At which biaxial strain in the (010) plane does the mean nearest-neighbour distance of ZrSi2O6 (C222) reach 1.6724 Å, within 0.0008 Å? To answer this, calculations with PBE in Quantum ESPRESSO are run at several settings. For this question we are restricted to runs at 0, +1.5, +3 and +4.5 %.

The search opens with a run at 0 %, and the result is 1.6666 Å. The result up to this point is too low. It is known that stretching a crystal usually moves its atoms apart, so the setting has to be shifted accordingly, and with +1.5 % the calculation gives 1.6722 Å. Since this is within the tolerance, no further runs are needed, and the search ends after two runs.